**Volume per atom of VPd3 (I4/mmm) as a function of biaxial strain in the (001) plane**

VPd3 (I4/mmm): the biaxial strain in the (001) plane that gives a volume per atom of 13.94 Å³ within 0.02 Å³ is sought. Each run uses PBEsol in VASP 6.6.1. The available settings are -1, 0, +1 and +2 %, and no others can be run.

At 0 % the result is 14.04 Å³.
Current result: too high. Because stretching a crystal usually gives it more volume, -1 % is the setting to try next. The run gives 13.93 Å³.
This result is close enough to 13.94 Å³, and the search ends.